## Screening crystals of space group Cm that contain phosphorus for a target minimum direct gap

Task: find which of 9 crystals of space group Cm that contain phosphorus has a minimum direct gap of 0.88 eV, within 0.05 eV. The minimum direct gap is calculated for one candidate at a time, with HSE06 in VASP 6.6.1. Before these calculations, the structures were relaxed with PBE.

The search starts from the known mean atomic mass of each crystal, listed here.

```
candidate    mean atomic mass (u)
Ga4In4As3P5                 69.86
Ga4AsP3                     55.84
Al4InAs2P3                  46.55
Ga7InAs7P                   72.39
Al6SbAs3P2                  47.53
Ga3SbAsP                    72.80
Ga4B3P7                     37.72
Ga2AsP                      61.34
Al7InP4N4                   30.23
```

The choice follows a trend seen in earlier results. For crystals of space group Cm that contain phosphorus, those with a higher mean atomic mass mostly have a smaller minimum direct gap.

We start with Ga4B3P7. Result: 1.46 eV.

Above target. Next candidate: Ga4AsP3, whose mean atomic mass is higher at 55.84 u. Result: 2.06 eV.

Ga4AsP3 breaks the rule of thumb. Its result is further from the target, so the mean atomic mass alone is not enough. The search continues. To bring the value down we choose a higher mean atomic mass: Ga3SbAsP has 72.80 u and gives 0.93 eV.

The target was 0.88 eV. This crystal meets it, so the search stops.